## Tuning the volume per atom of Ga4SbAs2P (P-42m) through the share of Ga replaced by Al

This part of the report searches for the share of Ga replaced by Al that gives Ga4SbAs2P (P-42m) a volume per atom of 24.504 Å³, within 0.008 Å³, based on calculations with PET-OMat-S in UPET 0.3.1. Only the settings 0, 25, 50, 75 and 100 % were available for the runs.

The search begins at 100 %, where the result is 24.395 Å³. A value below the target was obtained in the first run, which used a setting at one end of the range. The search is therefore continued on the one remaining side, with 75 %. The result is 24.425 Å³. A linear estimate from the last two runs puts the target near 9 %, so I chose the nearest available setting, 0 %, where the result is 24.552 Å³. According to a straight line through the last two points, the target lies at about 28 %. The nearest setting that can be used is 25 %, which gives 24.500 Å³. This value is sufficiently close to the target, and so no further runs were needed.